Looking among crystals that contain antimony for a set mean nearest-neighbour distance

The search covers 12 crystals that contain antimony, looking for a mean nearest-neighbour distance of 2.6227 Å give or take 0.0300 Å. Each candidate is calculated in turn, with PBE in the unnamed code. The candidates, with their known mean atomic mass:

```
candidate           mean atomic mass (u)
BaMnSb2 (I4/mmm)                  108.95
CoSb2O4 (P4_2/mbc)                 52.35
Na2Sb2S3O3 (R3)                    43.37
ZrHf2Ta3Sb2 (Pm)                  154.32
In6SbAs3P2 (Cm)                    91.45
ScGaInSb3 (I4mm)                   99.13
Al3SbAs2 (Pm)                      58.76
NaAu4Sb2 (R-3m)                   150.63
La4BiSb (Cmcm)                    147.73
Al2In2BiSbP2 (Pc)                  84.54
In6Sb3As2P (P31m)                 102.92
LiAg4Sb2 (R-3m)                    97.42
```

In earlier results for crystals that contain antimony, the mean nearest-neighbour distance was mostly larger where the mean atomic mass was higher. This rule, limited to crystals that contain antimony, informs the selection.

1. Starting with BaMnSb2, the result is 3.0496 Å.
2. Above the target, so the search moves to a lower mean atomic mass. Al3SbAs2, with 58.76 u, gives 2.5112 Å.
3. Too low. The next candidate should have a higher mean atomic mass, so Al2In2BiSbP2 (84.54 u) is tried. It gives 2.5807 Å.
4. On a linear estimate the target needs a mean atomic mass of about 100.12 u. Among the remaining candidates, ScGaInSb3 is closest at 99.13 u. Its result is 2.8937 Å.
5. A straight line through the two latest results meets the target at a mean atomic mass of about 86.50 u. In6SbAs3P2 (91.45 u) is the nearest still untried, and it gives 2.6406 Å.

Having found the crystal that meets the target, the search stops after five runs.